Here the question is which crystal among 14 crystals of space group I-4m2 that contain oxygen reaches a band gap of 7.47 eV, within 0.20 eV. We calculate the band gap candidate by candidate with LDA in SIESTA. Before starting, we gather the volume per atom of each candidate from earlier calculations in the following table.

\begin{tabular}{lr}
\hline
candidate & volume per atom (Å³) \\
\hline
ScNbSi2O8 & 10.1 \\
HfSi2SnO8 & 10.5 \\
HfTiO4 & 12.3 \\
ZrHfSi2O8 & 10.5 \\
TiSnO4 & 12.6 \\
Hf2SiSnO8 & 11.6 \\
GeSn2O2 & 19.0 \\
SiSn2O2 & 18.4 \\
ZrTiO4 & 12.5 \\
Zr2SiGeO8 & 11.1 \\
CO2 & 7.8 \\
Hf2SiGeO8 & 10.9 \\
NbVO4 & 11.6 \\
ScNbSiGeO8 & 10.6 \\
\hline
\end{tabular}

For crystals of space group I-4m2 that contain oxygen, earlier results suggest that a larger volume per atom mostly goes with a smaller band gap. This trend helps us decide which candidate to try next.

The calculation for GeSn2O2, our first candidate, yields 0.00 eV.

Because the value is below the target, we look for a smaller volume per atom and take CO2 (7.8 Å³). Its result is 7.49 eV.

With this result the search is over, because this crystal is the one being sought.